Search for MnAl (CsCl type): at what biaxial strain in the (110) plane is the volume per atom equal to 14.064 Å³, within 0.020 Å³? Each run is an r2SCAN calculation in the unnamed code. Runs are available only at -0.5, 0, +0.5 and +1 %.

Run 1 at +0.5 % gives 13.963 Å³. Current value: too low. It is known that stretching a crystal usually gives it more volume. That points to +1 %, which gives 14.075 Å³. That is close enough to 14.064 Å³. Search done after two runs. For exactly 14.064 Å³, interpolation between runs gives about +0.951 %.